## Finding the biaxial strain in the (11-20) plane at which GaInAsN (R3m) reaches a target volume per atom

At which biaxial strain in the (11-20) plane does the volume per atom of GaInAsN (R3m) reach 18.341 Å³, within 0.020 Å³? This question is answered by calculations with LDA in VASP 6.6.1. The setup permits calculations at -1, 0, +1 and +2 %, and no other values can be chosen.

The first run, at 0 %, gives 18.216 Å³. Because the current value is too low and stretching a crystal usually gives it more volume, the setting is moved accordingly. The run at +1 % gives 18.328 Å³. The result falls within the tolerance, and the search stops after two runs.